Among 13 crystals of space group Pm that contain nitrogen, we look for one whose band gap equals 3.452 eV to within 0.080 eV. The band gap is calculated with HSE06@PBE in GPAW, one candidate after another. The crystal structures used here had been relaxed beforehand with PBE.

The table below lists the mean atomic mass of every candidate, which is known in advance.

| candidate | mean atomic mass (u) |
|---|---|
| HfSiGeSn3N8 | 53.39 |
| SiGePbN4 | 51.99 |
| Al2Ga3In3N8 | 44.98 |
| HfSi2Ge2SnN8 | 43.62 |
| Nb3Ga3N8 | 42.85 |
| ZrSi3GeSnN8 | 34.21 |
| LaLuY2N3F3 | 59.07 |
| Lu2Y2N3F3 | 62.68 |
| Ga2BAsN4 | 35.15 |
| Al2InN3 | 35.13 |
| Si3Ge2SnN8 | 32.88 |
| Y4Ga3BN8 | 42.98 |
| Si3GeSnPbN8 | 42.49 |

Among crystals of space group Pm that contain nitrogen, a higher mean atomic mass has mostly gone together with a smaller band gap in earlier results. We use this trend to decide which candidate to try next. Beginning with Al2Ga3In3N8, we find a band gap of 2.028 eV. Since the value is too low, the search turns to a lower mean atomic mass, choosing Si3Ge2SnN8 (32.88 u). It gives 3.731 eV. By a linear estimate from the last two results, the target should lie at a mean atomic mass of about 34.86 u. The candidate left that comes nearest is Al2InN3, with 35.13 u, and its result is 2.704 eV. If we draw a straight line through the last two results, the target falls at a mean atomic mass of roughly 33.49 u. The closest remaining candidate is ZrSi3GeSnN8, at 34.21 u, which yields 3.125 eV. At this point the search can go no further. The rule we have followed, together with what the calculations have shown, puts the mean atomic mass of the wanted crystal somewhere between 32.88 u and 34.21 u, yet none of the remaining candidates lies there. Of everything computed in the four runs, the value for Si3Ge2SnN8 came closest, at 3.731 eV.